This search asks which biaxial strain in the (10-10) plane gives SrGaSiH (P3m1) a volume per atom of 18.647 Å³, to within 0.070 Å³. Each step is a PBEsol calculation in GPAW 26.7.0. Only the settings -2.4, -1.2, 0, +1.2 and +2.4 % are available for calculation.

At 0 %, the calculation returns 18.271 Å³. The current value is too low. It is known that stretching a crystal usually gives it more volume, so the search shifts to +2.4 % and finds 18.945 Å³.

Fitting a straight line to the last two runs, we expect the target at about +1.3 %. The run at +1.2 %, the nearest setting, returns 18.608 Å³. This one is within the tolerance, and the search finishes.